Which of 12 crystals of space group P-1 that contain oxygen has a bulk modulus of 67.4 GPa, within 7.0 GPa? The bulk modulus is computed one candidate at a time with MACE-MPA-0 in MACE 0.3.16.

The formation energy of every candidate is already known from previous calculations:

```
candidate     formation energy (eV/atom)
BiSbAs2O10                        −1.246
TiSiSn2O8                         −2.335
Li4GeO4                           −2.092
Sr5Sb3O12                         −2.395
HfSi2GeO8                         −2.679
ZrSi2GeO8                         −2.606
TiSi2GeO8                         −2.597
Ba2NaCu2AgO4                      −1.503
HfSi2SnO8                         −2.666
ZrHf3O8                           −3.680
LaYH2O4                           −2.773
BiSbP2O10                         −1.788
```

Going by past results for crystals of space group P-1 that contain oxygen, those with a higher formation energy mostly show a lower bulk modulus, and the candidate is chosen accordingly.

First candidate TiSiSn2O8, result 198.8 GPa. Above the target. A higher formation energy is tried with BiSbAs2O10 (−1.246 eV/atom), which gives 54.8 GPa. Joining the last two results by a straight line, the target falls at a formation energy of about −1.341 eV/atom. Next is Ba2NaCu2AgO4, at −1.503 eV/atom: 41.4 GPa. The result of Ba2NaCu2AgO4 moved away from the target, so the formation energy is only part of the picture. As the value fell short of the target, BiSbP2O10, whose formation energy is lower at −1.788 eV/atom, was calculated next and gave 63.6 GPa. It matches 67.4 GPa, which ends the search after four runs.